**Locating the pressure at which CsCrP2Se7 (C2) reached the desired volume per atom**

We sought the pressure at which CsCrP2Se7 (C2) had a volume per atom of 29.16 Å³, within 0.20 Å³, and answered the question with PET-OMat-S in UPET. Calculations could be performed at 0, 0.5, 1, 1.5 and 2 GPa, and at these settings alone.

The search began at 0 GPa, where the value came out at 31.98 Å³.

Because pressure lowers the volume per atom, and the value up to this point was too high, 0.5 GPa was taken as the next setting. It yielded 30.42 Å³.

A linear estimate from the last two runs placed the target near 0.90 GPa. The run was made at the nearest available setting, 1 GPa, and gave 29.24 Å³.

Since the value was within the tolerance, the search concluded, having required three runs in all.